We look for the thickness of a film with (100) faces that brings the surface energy of TaMoO4 (Cmmm) to 1.031 J/m² (tolerance 0.010 J/m²), calculating with r2SCAN in the unnamed code. Runs are only possible at the settings 3.5, 6.9, 10.4 and 13.9 Å.

The first run, at 3.5 Å, gives 1.186 J/m².

10.4 Å is tried next and gives 1.012 J/m². It was the only direction left, because the first run used an extreme setting and its value was too high.

Between 3.5 Å and 10.4 Å lies the target, so we run at 6.9 Å, which gives 1.037 J/m².

The result lies within the tolerance, and the search ends after three runs.